Search for the pressure that gives Si2Ge (Imm2) a target lattice parameter c

At which pressure does Si2Ge (Imm2) have a lattice parameter c of 5.425 Å? A deviation of up to 0.002 Å is accepted. The search uses LDA calculations run in CP2K. No runs can be made at settings other than 0, 0.5, 1 and 2 GPa.

Run 1: 0 GPa. Result: 5.444 Å. The last result was too high. It follows from physics that pressure usually shortens the lattice parameters. The search accordingly proceeds to 1 GPa. The run gives 5.424 Å. This lies within the tolerance. The search ends after two runs.